Finding the thickness of a film with (11-20) faces that gives Al3Cu (R-3m) a target work function

To find the thickness of a film with (11-20) faces that brings the work function of Al3Cu (R-3m) to 4.4 eV (within 0.1 eV), I ran a series of PBE calculations in VASP. For this I'm restricted to runs at 4.3, 5.7, 7.1 and 8.5 Å.

At 8.5 Å the first calculation gives 4.0 eV.

A run at one limit of the range gave a value that is too low. The search can only move inward from there. Next comes 5.7 Å, with a result of 4.2 eV.

The change was in the right direction, just too small, so the next run was at 4.3 Å, which gives 4.4 eV.

This is close enough to 4.4 eV, so no further runs were needed.